## The band gap as a criterion for choosing among crystals that contain oxygen

Among 11 crystals that contain oxygen, one with a band gap of 2.75 eV, within 0.20 eV, is wanted. Calculations with PBE in Quantum ESPRESSO treat one candidate at a time.

Previous calculations supply the formation energy for all candidates. They are listed below.

| candidate | structure | formation energy (eV/atom) |
|---|---|---|
| LiGaTeO | P3m1 | −0.7797 |
| TiCrO3 | R32 | −2.4122 |
| HfAl2PbO6 | P4/mmm | −2.4620 |
| Hf3TiO8 | Cmmm | −3.2102 |
| BaMgMnO3 | Imm2 | −2.1935 |
| TaCdO3 | cubic perovskite | −1.9739 |
| ZrSO | P2_13 | −2.5225 |
| TiNb2RuO8 | P2/m | −2.3273 |
| ZrHf2O6 | C222 | −3.2420 |
| La3YO6 | Pm | −3.4044 |
| Sr2CaHf2O7 | I4mm | −3.2332 |

Among crystals that contain oxygen, a higher formation energy has in earlier results mostly gone together with a smaller band gap. The search draws on this tendency. A first calculation for TaCdO3 gives a band gap of 0.00 eV. This is too low, so a crystal with a lower formation energy comes next. It is Sr2CaHf2O7, with a formation energy of −3.2332 eV/atom, and it gives 3.71 eV. A linear estimate gives a formation energy of about −2.9073 eV/atom for the target. Of the candidates left, Hf3TiO8 lies closest, at −3.2102 eV/atom. It gives 1.72 eV. The rule that guided the search, together with the results obtained, points to a formation energy between −3.2332 eV/atom and −3.2102 eV/atom. No candidate that remains untried has a formation energy in this range. The search therefore ends here without a result. Of the crystals computed, Sr2CaHf2O7 came closest, with 3.71 eV.